To identify which of 11 crystals of space group P6_322 has a volume per atom of 19.258 Å³, within 0.500 Å³, candidates are calculated singly with PBE in Quantum ESPRESSO 7.5.

For every candidate, the mean atomic mass is known in advance, as listed here.

| candidate | mean atomic mass (u) |
|---|---|
| Zr3Se | 88.16 |
| Zr3N | 71.92 |
| Zr3C | 71.42 |
| Zr3O | 72.42 |
| Ni3N | 47.52 |
| CO2 | 14.67 |
| Zr3S | 76.43 |
| Cu5W | 83.60 |
| GeO2 | 34.88 |
| SiO2 | 20.03 |
| NbCu5 | 68.44 |

The choice of candidates follows a trend seen in earlier results for crystals of space group P6_322, where a higher mean atomic mass mostly goes with a larger volume per atom. Candidate 1 is CO2, and the result is 8.952 Å³. Too low. Moving to a higher mean atomic mass, the next candidate is Zr3C (71.42 u), with a result of 19.058 Å³. This crystal therefore meets the criterion, and the search stops after two runs.